A search of crystals of space group P-6 for a given elastic constant C12

Out of 13 crystals of space group P-6 we seek one whose elastic constant C12 is 115 GPa to within 8 GPa, computing the elastic constant C12 for one candidate at a time with PET-OMat-S in UPET 0.3.1. The mean nearest-neighbour distance of each candidate is known from earlier calculations and is listed in the table below.

```
candidate    mean nearest-neighbour distance (Å)
Ta3NbV2N6                                   2.06
Ba2FeTe3                                    2.86
ZrCrN2                                      2.01
Ca2AlCd2As                                  2.92
Hf6AlBSb                                    2.73
Ta3V2CrC6                                   2.03
NbAlC2                                      2.09
AlPd6BBi                                    2.43
TaWCN                                       2.08
Hf3Co3SiGe2                                 2.52
Ta2VN3                                      2.06
TaNb2Cr3C6                                  1.98
Ta2NbV3N6                                   2.00
```

A guide for the search comes from earlier results for crystals of space group P-6. Within this group, a larger mean nearest-neighbour distance mostly goes with a lower elastic constant C12. Starting with Hf6AlBSb, the calculated elastic constant C12 is 60 GPa. The value is too low. We move to a smaller mean nearest-neighbour distance and take Hf3Co3SiGe2 (2.52 Å), which gives 111 GPa. That is within the tolerance, so this is the crystal the search was meant to find.